The search is for a crystal among 17 films with (0001) faces whose ionisation energy is 4.22 eV within 0.20 eV. Calculations with PBEsol in VASP are done for one candidate at a time. Earlier calculations provide band gap for all candidates, as summarised below.

```
candidate	crystal structure	film	band gap (eV)
Ba9Al2GaN9(0001)	–	8 Å, Al at the surface	0.63
SiO2(0001)	–	7 Å, O at the surface	3.59
GaIn3O6(0001)	–	10 Å, Ga at the surface	1.73
Ge15P2N18(0001)	–	8 Å, P at the surface	1.00
RbMo3Te3(0001)	P6_3/m	9.1 Å	0.23
Ga3NO3(0001)	P6_3/m	4.7 Å	0.79
Ga2O3(0001)	R-3c	4.5 Å	2.40
Sn3N4(0001)	P6_3/m	3.4 Å	1.22
GeO2(0001)	P3_221	11.4 Å	3.52
Si4F(0001)	–	13 Å, H-capped, F at the surface	0.46
Te(0001)	P3_221	6.0 Å	0.51
Lu2O3(0001)	P-3m1	5.7 Å	3.27
MgTiO3(0001)	R-3	18.5 Å	3.55
AlGa3O6(0001)	–	9 Å, Al at the surface	3.09
YIn3O6(0001)	–	10 Å, Y at the surface	1.87
Si2SO3(0001)	–	7 Å, S at the surface	2.86
LuInO3(0001)	R-3	9.8 Å	2.15
```

Among films with (0001) faces, band gap and ionisation energy mostly rise together according to earlier results. This trend was used to pick the next candidate.

A first calculation for GaIn3O6(0001) yields 7.10 eV. This is too high, so a crystal with a smaller band gap is taken next: RbMo3Te3(0001), with a band gap of 0.23 eV. It gives 4.31 eV. This crystal meets the tolerance and is the one that was looked for.